## Which of the crystals that contain hydrogen has the wanted volume per atom

Among 17 crystals that contain hydrogen, we look for one whose volume per atom is 8.7 Å³, to within 0.6 Å³. Each candidate is calculated separately with SCAN, using VASP 6.6.1.

Each candidate comes with a known mean atomic mass, listed here.

```
candidate                  mean atomic mass (u)
CsHF2 (I4/mcm)                               43
ZnAuH2 (P4/mmm)                              66
KMgH3 (cubic perovskite)                     13
LiTaNbHO6 (R3)                               38
AlHO2 (Pa-3)                                 15
TiH2 (fluorite)                              17
CaHBr (P6_3/mmc)                             40
KCdHCO3 (P-6m2)                              30
CaNiH3 (cubic perovskite)                    20
RbZn2BH2O3 (R32)                             31
KHF2 (I4/mcm)                                20
SiTeH2 (P4/mmm)                              39
SrAlSnH (P3m1)                               59
AlHO2 (Pmn2_1)                               15
CaHI (P6_3/mmc)                              56
SiH2Se (P4/mmm)                              27
MgNiH3 (cubic perovskite)                    17
```

In earlier results for crystals that contain hydrogen, crystals whose mean atomic mass is higher mostly have a volume per atom that is larger. This gives us a reasonable order in which to try the candidates.

For SrAlSnH, the first crystal we calculate, the volume per atom is 22.4 Å³. Since the value is too high, the next candidate should have a lower mean atomic mass. We take AlHO2 (Pa-3), with 15 u, which gives 6.7 Å³. That lies below the target, so we look for a higher mean atomic mass. The choice is CaNiH3, whose mean atomic mass is 20 u, and the result is 8.5 Å³. This crystal is the one we were looking for, so the search ends here.